**Identification of a crystal with a specified band gap among crystals of space group R3**

The following question is considered: which of 12 crystals of space group R3 has a band gap of 4.35 eV, within 0.10 eV? The band gap is obtained with SCAN in VASP 6.6.1, one candidate after another. The structures used here had previously been relaxed with PBE. The following table gives the mean atomic mass of the candidates, which is available before any calculation is made.

| candidate | mean atomic mass (u) |
|---|---|
| AlGaIn2O6 | 42.23 |
| Li2TaSbO6 | 41.26 |
| Ga3InO6 | 42.00 |
| Li2TiMoO6 | 25.37 |
| TiFe2BiO6 | 46.45 |
| MnFeSb2O6 | 45.03 |
| CrAl3O6 | 22.89 |
| ScIn3O6 | 48.54 |
| LuGa3O6 | 48.01 |
| MnFeBi2O6 | 62.47 |
| Co3PtSi4 | 60.53 |
| LuAl2GaO6 | 39.47 |

In earlier results for crystals of space group R3, the band gap mostly falls as the mean atomic mass rises, a higher mean atomic mass going with a smaller band gap. This trend guides the selection.

The calculation is first performed for Li2TaSbO6, yielding a band gap of 3.38 eV.

The value is too low. The next candidate is therefore LuAl2GaO6, whose mean atomic mass is lower, at 39.47 u, and for which 4.40 eV is obtained.

This crystal meets the target of 4.35 eV within the tolerance and is thus the one that was sought. The search required two runs.